The question here is which of 13 crystals of three elements has a shear modulus of 36.7 GPa, within 2.0 GPa. The shear modulus is calculated with MACE-MPA-0+D3(BJ) in MACE, one candidate at a time.

The mean nearest-neighbour distance of each candidate is known from earlier calculations and is listed below.

```
candidate        mean nearest-neighbour distance (Å)
SiSn3C4 (P-43m)                               2.0192
Sb4Te3S3 (P2/m)                               2.7761
InAgO2 (R-3m)                                 2.1360
ZrSiTe (P4/nmm)                               2.7809
Zr3HfS8 (C2/c)                                2.5032
NbInC2 (P6_3mc)                               2.0818
GaIn3Sb4 (Pm)                                 2.7402
Zr2SeS3 (P3m1)                                2.5825
Th2Se3S3 (Pm)                                 2.5628
Al5GaN6 (P3m1)                                1.8975
TeSe3O12 (P-1)                                1.8501
Mg2SnTe3 (Immm)                               2.9534
In4As3P (P-43m)                               2.6019
```

For crystals of three elements, earlier results suggest that a larger mean nearest-neighbour distance usually comes with a lower shear modulus, and the search follows this.

We start with InAgO2. Its shear modulus is 31.9 GPa. The value lies below the target. The next candidate, NbInC2, has a smaller mean nearest-neighbour distance of 2.0818 Å and yields 37.1 GPa. This is the crystal we were looking for, and the search ends here.